# On the strain along [001] under uniaxial stress required for a prescribed volume per atom of NaLiCu2Se2 (P4mm)

The question addressed here is at which strain along [001] under uniaxial stress the volume per atom of NaLiCu2Se2 (P4mm) reaches 17.993 Å³, within 0.030 Å³. It is answered by PW91 calculations in GPAW 26.7.0. Calculations can be carried out only at -3, -1.5, 0, +1.5 and +3 %.

A first calculation at 0 % gives 18.256 Å³.

The current value is too high. It is known that stretching a crystal usually gives it more volume. The search therefore moves to -3 %, which yields 17.979 Å³.

With this result inside the tolerance, the search ends.

Interpolation between the runs places the setting for exactly 17.993 Å³ at about -2.85 %.